To find at which share of Te replaced by Se the lattice parameter b of Mg2Cd2HgTe5 (C2) comes to 6.2128 Å, within 0.0200 Å, we ran calculations with r2SCAN in the unnamed plane-wave code. Calculations can be run only at the following settings: 0, 40, 60, 80 and 100 %.

The first run, at 0 %, gives 6.5227 Å. The starting setting sat at the edge of what is available, and the value it produced is too high. That leaves only settings on one side. Running 40 % next gives 6.3410 Å. A linear estimate from the last two runs puts the target at about 68 %. We run the nearest available setting, 60 %, and get 6.2575 Å. Drawing a straight line through the last two results gives about 71 % for the target. The closest setting that can be run is 80 %. It gives 6.1631 Å. No available setting meets the tolerance. The target of 6.2128 Å lies between the results for the neighbouring settings 60 % and 80 %, but neither result is close enough. The nearer one is 60 %, at 6.2575 Å. A straight line between the two results reaches 6.2128 Å at about 69 %.

The runs discussed so far are summarized below, in the sequence in which they were performed.

```
share replaced (%)   b (Å)
0                   6.5227
40                  6.3410
60                  6.2575
80                  6.1631
```